**Finding the pressure that gives Hf2S (P6_3/mmc) a chosen lattice parameter a**

Calculations with PET-MAD-S 1.6 in UPET seek the pressure at which the lattice parameter a of Hf2S (P6_3/mmc) equals 3.2561 Å, within 0.0060 Å. The possible settings are 0, 4, 8 and 12 GPa. Values between them were not calculated.

The search starts at 0 GPa. This gives 3.3791 Å. The last result was too high. In general, pressure usually shortens the lattice parameters. This led to 8 GPa as the next setting, with a result of 3.2921 Å. A linear estimate from the last two runs puts the target near 11.3 GPa. The closest setting is 12 GPa, which gives 3.2571 Å. This is within the tolerance, and the search ended.